Share of Ge replaced by Zr as a handle on the density of Si3Ge3N8 (R-3m)

We look for the share of Ge replaced by Zr that gives Si3Ge3N8 (R-3m) a density of 4.97 g/cm³, within 0.01 g/cm³, using revPBE calculations in VASP 6.6.1. The settings that can be run are 0, 33.3, 66.7 and 100 %, and nothing in between.

A first calculation at 66.7 % yields 5.04 g/cm³. At this point the result is too high, but one run cannot show the direction. A second run at 33.3 % yields 5.07 g/cm³.

The last step went the wrong way, so the next run is at 100 %, on the other side. It gives 4.97 g/cm³. The target of 4.97 g/cm³ is now met within the tolerance, and the search is complete.